## Progress report: pressure and the minimum direct gap of Si2CO6 (C2)

My target is a minimum direct gap of 7.57 eV for Si2CO6 (C2), with a tolerance of 0.02 eV. I vary the pressure and calculate each setting with LDA in CP2K. I have set up calculations at 0, 2, 4, 6 and 8 GPa only. Settings between these values are not possible.

At 0 GPa I get 7.51 eV.

First run: extreme setting, value too low. Remaining settings lie on one side. Run at 2 GPa gives 7.61 eV.

Neither 0 GPa nor 2 GPa gives a result within the tolerance, although they are neighbouring settings and the target of 7.57 eV lies between their results. The nearest I can get is 2 GPa, with 7.61 eV. By a straight line between the two results, the target would be reached at about 1.2 GPa.